The question is at which biaxial strain in the (0001) plane the effective hole mass of YAlN2 (P3m1) equals 1.58 mₑ, to within 0.04 mₑ. It is answered by PBE calculations carried out in CP2K 2026.2. Prior to these calculations, all structures were relaxed with PBEsol. Runs are available only at the following settings: -2.4, -1.6, -0.8 and 0 %.

The initial calculation at 0 % yields 1.65 mₑ.

First run: boundary setting, value too high. Consequently only one direction is open. The next run, with -0.8 %, returns 1.44 mₑ. Result of the search: no suitable setting. The target value 1.58 mₑ lies between the results for the neighbouring settings -0.8 % and 0 %. Of these, 0 % is closer, at 1.65 mₑ. Interpolating linearly between them places the target near -0.27 %.